For MgTe (wurtzite), the biaxial strain in the (10-10) plane is to be found at which the volume per atom comes to 33.89 Å³ ± 0.07 Å³. Each setting is calculated with PBEsol in VASP. Within this protocol, a run can be made at each of 0, +1.5, +3 and +4.5 %, and at no setting outside this list.

A first calculation at 0 % returns 33.41 Å³.

Because stretching a crystal usually gives it more volume, a result that is too low tells us which side to search next. The protocol takes +1.5 % and obtains 33.87 Å³. The deviation from the target is now within the tolerance. The search therefore ends after two runs.